### Finding a target formation energy among crystals that contain zinc

Target: formation energy equal to −0.58 eV/atom within 0.07 eV/atom, among 11 crystals that contain zinc. Method PBE, code SIESTA 5.4.2, one candidate per run.

Known beforehand for each candidate is its mean atomic mass:

```
candidate           mean atomic mass (u)
ZnSi2GeP4 (I-4)                       40
Zn2GeSnN4 (Pc)                        47
ZnSb4 (P2_1/c)                       110
ZnCoO2 (R-3m)                         39
HfZn4SnO8 (F-43m)                     49
MgZnO2 (Pmn2_1)                       30
Zn4SiSnO8 (P2/m)                      38
Mg2Zn2Te3Se (Fmm2)                    80
SrZnPdGe2 (I-4m2)                     81
CaZn5 (P6/mmm)                        61
MgZnSn2O6 (R3)                        42
```

In crystals that contain zinc, the mean atomic mass and formation energy have mostly moved together in earlier results: a higher mean atomic mass, a higher formation energy. That is used to pick the next candidate.

Mg2Zn2Te3Se first: −0.69 eV/atom.

That is below target. Next is SrZnPdGe2, with a higher mean atomic mass of 81 u. Result: −0.57 eV/atom.

This crystal meets the target within the tolerance. Total: two runs.